Using PBEsol in GPAW 26.7.0, I searched for the shear strain between [001] and [110] at which the calculated mean nearest-neighbour distance of NiSi2 (fluorite) equals 2.308 Å to within 0.001 Å. Calculations can be carried out only at the following settings: 0, +1.8, +3.6 and +5.4 %.

The first run, at +3.6 %, gave 2.318 Å. With the result above the target and no direction yet known, I tried +1.8 % next, which gave 2.328 Å.

A linear estimate from the last two runs places the target near +5.4 %. I therefore ran at +5.4 %, the closest setting available, and obtained 2.308 Å. This lies within the tolerance around the target of 2.308 Å, so I ended the search after three runs.